**Which biaxial strain in the (111) plane brings Si (diamond) to the wanted mean nearest-neighbour distance?**

At which biaxial strain in the (111) plane does the mean nearest-neighbour distance of Si (diamond) come to 2.338 Å, within 0.002 Å? We run PBE calculations in VASP 6.6.1 to find out. At present the workflow accepts just the settings -2, -1, 0, +1 and +2 %.

We start at 0 % and get 2.368 Å. The result so far is too high. Since stretching a crystal usually moves its atoms apart, the search moves to -1 %, which gives 2.352 Å.

The last two runs define a straight line that meets the target at roughly -1.9 %. We take -2 %, the nearest available setting, and obtain 2.337 Å. That meets the tolerance, and the search for 2.338 Å ends here.